## Memo: which of the crystals that contain zirconium meets the wanted formation energy

I am looking for a crystal among 11 crystals that contain zirconium whose formation energy is -2.48 eV/atom, give or take 0.10 eV/atom. Each candidate is calculated separately with r2SCAN in the unnamed code.

The candidates and their volumes per atom, taken from earlier calculations, are listed below.

| candidate | structure | volume per atom (Å³) |
|---|---|---|
| La2Zr2O7 | Fd-3m | 14.37 |
| ZrAl | Cmcm | 19.62 |
| Ba2ZrPbO6 | P4/mmm | 15.28 |
| ZrHfRuN3 | P3m1 | 11.04 |
| Ca2ZrHfO6 | Fm-3m | 13.75 |
| ZrSiGeSnO8 | Imm2 | 10.52 |
| ZrNi2Sn | P6_3/mmc | 15.84 |
| ZrTa2C3 | P2_1/m | 11.67 |
| Zr3HfPb8 | Cm | 25.33 |
| ZrCu | WC type | 17.87 |
| Zr2TiSiO8 | Cmm2 | 10.88 |

Earlier results for crystals that contain zirconium show that those with a larger volume per atom mostly have a higher formation energy. I used this to guide the choice.

1. The first calculation, for ZrCu, gives a formation energy of 0.21 eV/atom.
2. Above the target, so next comes ZrSiGeSnO8, whose volume per atom is smaller at 10.52 Å³. It gives -2.43 eV/atom.

That is within tolerance of the target, so this is the crystal the search was for.